The goal is a maximum zone-centre phonon frequency without LO shift of 622.8 cm⁻¹, within 9.0 cm⁻¹. We test 10 crystals with the rutile structure that contain oxygen one by one, using LDA in SIESTA.

Earlier calculations give the volume per atom of each candidate:

```json
[
  {"candidate": "PbO2", "volume per atom (Å³)": 14.2},
  {"candidate": "IrO2", "volume per atom (Å³)": 10.3},
  {"candidate": "Na2O", "volume per atom (Å³)": 15.7},
  {"candidate": "RuO2", "volume per atom (Å³)": 10.1},
  {"candidate": "SiO2", "volume per atom (Å³)": 7.7},
  {"candidate": "VO2", "volume per atom (Å³)": 9.4},
  {"candidate": "SnO2", "volume per atom (Å³)": 12.2},
  {"candidate": "GeO2", "volume per atom (Å³)": 9.4},
  {"candidate": "Li2O", "volume per atom (Å³)": 9.0},
  {"candidate": "OsO2", "volume per atom (Å³)": 10.3}
]
```

For crystals with the rutile structure that contain oxygen, volume per atom and maximum zone-centre phonon frequency without LO shift mostly move in opposite directions in earlier results. A larger volume per atom therefore suggests a lower maximum zone-centre phonon frequency without LO shift.

For VO2, the first candidate, the maximum zone-centre phonon frequency without LO shift is 731.0 cm⁻¹. Too high, so a crystal with a larger volume per atom is tried: IrO2, at 10.3 Å³, which gives 790.6 cm⁻¹. For IrO2, the value went the wrong way. The volume per atom alone does not decide the result. We continue. Since the value is too high, we try SnO2. Its volume per atom of 12.2 Å³ is larger. The result is 742.5 cm⁻¹. Since the value is too high, we try PbO2. Its volume per atom of 14.2 Å³ is larger. The result is 619.8 cm⁻¹. This crystal matches the target of 622.8 cm⁻¹. No further candidates are needed.